**Which of the films that contain aluminium has the wanted surface energy**

A surface energy of 0.706 J/m², to within 0.040 J/m², is wanted from among 12 films that contain aluminium. The surface energy is worked out in UPET 0.3.1 with PET-MAD-S 1.6+D3(BJ), one crystal at a time.

The table lists the mean nearest-neighbour distance for each candidate, taken from earlier calculations.

| candidate | crystal structure | film | mean nearest-neighbour distance (Å) |
|---|---|---|---|
| Al2GaP3(11-20) | P3m1 | 5.8 Å | 2.324 |
| Al4SbAs3(11-20) | R3m | 8.3 Å | 2.455 |
| AlBSbAs(11-20) | R3m | 3.9 Å | 2.151 |
| GaAlAs2(11-20) | P3m1 | 4.0 Å | 2.398 |
| Al2Ga2InAs5(11-20) | R3m | 4.1 Å | 2.420 |
| Al4RuOs(100) | C2/m | 16.7 Å | 2.576 |
| ZnAlPS(11-20) | R3m | 9.6 Å | 2.285 |
| Al2GaBSb2As2(010) | Cm | 10.0 Å | 2.313 |
| NbAlO4(100) | C2/m | 17.5 Å | 1.856 |
| Sc3Al2N5(110) | I4/mmm | 6.5 Å | 2.051 |
| BaAl2Te4(100) | I422 | 4.2 Å | 2.765 |
| InAlN2(11-20) | P3m1 | 6.6 Å | 1.896 |

For films that contain aluminium, earlier results link a larger mean nearest-neighbour distance with a lower surface energy in most cases. That trend steers the choice of candidate.

Starting with InAlN2(11-20), the result is 1.769 J/m². Since the value is too high, Al2Ga2InAs5(11-20) is chosen for its larger mean nearest-neighbour distance of 2.420 Å. Its result is 0.695 J/m². This crystal is the one sought. The search is complete after two runs.